At which biaxial strain in the (001) plane does the strain normal to the plane of VW2 (Fmmm) come to 1.034 %, within 0.200 %? Calculations with PBEsol in VASP answer this. The settings that can be run are -1.6, -0.8, +0.8 and +1.6 %, and nothing in between.

Starting at +0.8 %, the result is −0.713 %. So far the result is too low, and it is known that a crystal that is stretched in a plane usually gets thinner across it. The search therefore continues with −0.8 % and obtains 0.740 %. Since the last step did not go far enough, we continue to −1.6 % and get 1.510 %. The search ends without a match. The settings −1.6 % and −0.8 % are next to each other among those available, and 1.034 % falls between their results, but neither result is within the tolerance. The nearest is −0.8 % at 0.740 %, and a linear interpolation puts the target at roughly −1.11 %.

In the table that follows, the runs described above are given in the same order as they were run.

| strain (%) | normal strain (%) |
|---|---|
| 0.8 | −0.713 |
| −0.8 | 0.740 |
| −1.6 | 1.510 |